### Searching among crystals of three elements for a target electronic permittivity

Among 11 crystals of three elements, the aim is to find one with an electronic permittivity of 3.36, within 0.60, calculating one candidate at a time with PBEsol in VASP. For each candidate, the minimum direct gap is already known from earlier calculations and is given in the following table.

```
candidate     structure  minimum direct gap (eV)
NbFeBi     half-Heusler                     1.31
Na2PtH6           Fm-3m                     4.18
ZrCoSb     half-Heusler                     1.76
SiGeO4         I4_1/amd                     2.14
MgZn2O3           I-4m2                     1.37
ScAgS2             P3m1                     1.89
BaTa2O6            Pbam                     3.48
BaCa2S3           P-3m1                     2.39
Ag3Cl2F          I4/mmm                     1.98
ScInO3              R3m                     2.22
HfPdSi     half-Heusler                     1.44
```

Within crystals of three elements, earlier results show that the electronic permittivity is mostly lower where the minimum direct gap is larger. This tendency guides the selection. First, SiGeO4 is calculated, giving an electronic permittivity of 4.17. Next comes ScInO3, chosen for its larger minimum direct gap of 2.22 eV because the last result was too high, and it yields 4.70. Contrary to expectation, the value for ScInO3 moves away from the target. Clearly minimum direct gap is not the only factor, and the search continues. Since the value is too high, a crystal with a larger minimum direct gap is chosen next. This is BaCa2S3, with 2.39 eV, and it gives 5.30. Moving away from the target, the result for BaCa2S3 runs against the rule of thumb, and minimum direct gap evidently is not all that counts. The search goes on. With the value too high, BaTa2O6 follows, having a larger minimum direct gap of 3.48 eV. It gives 4.98. To bring the value down, the next candidate is Na2PtH6, whose minimum direct gap is larger at 4.18 eV. The result is 3.42. Here the tolerance is met, and this crystal is the one that was looked for.